We look for a work function of 3.8 eV, within 0.1 eV, among 13 films that contain carbon. Each candidate gets its own PBE calculation in VASP 6.6.1. For each candidate, the mean nearest-neighbour distance is known from earlier calculations. The table shows these values.

| candidate | crystal structure | film | mean nearest-neighbour distance (Å) |
|---|---|---|---|
| HfMoCN(11-20) | P3m1 | 4.5 Å | 2.08 |
| Ti2SnC(11-20) | P6_3/mmc | 4.8 Å | 2.25 |
| ZrHfCN(110) | P4/mmm | 4.6 Å | 2.23 |
| CrTeC(100) | Pmn2_1 | 8.5 Å | 2.01 |
| ZrHf2CN2(10-10) | P-3m1 | 8.4 Å | 2.14 |
| Ti3Si2C(100) | – | 10 Å, C at the surface | 2.22 |
| GeSn2C(11-20) | P3m1 | 5.9 Å | 2.20 |
| TiSiC2(11-20) | P3m1 | 4.8 Å | 1.89 |
| Hf2TiC3(10-10) | P-3m1 | 8.4 Å | 2.14 |
| WMoC2(10-10) | P-3m1 | 7.6 Å | 2.14 |
| ZrCS(010) | C2/m | 3.6 Å | 2.02 |
| VWCN(11-20) | R3m | 6.1 Å | 1.95 |
| V2CN(110) | P4/mmm | 10.3 Å | 2.01 |

Earlier work on films that contain carbon links mean nearest-neighbour distance to work function. A larger mean nearest-neighbour distance mostly comes with a smaller work function. The choice of candidates follows this.

First comes V2CN(110). The calculated work function is 4.1 eV. Too high. Next comes HfMoCN(11-20), whose mean nearest-neighbour distance is larger at 2.08 Å. Its result is 3.8 eV. This crystal is the one we were looking for. The search ends after two runs.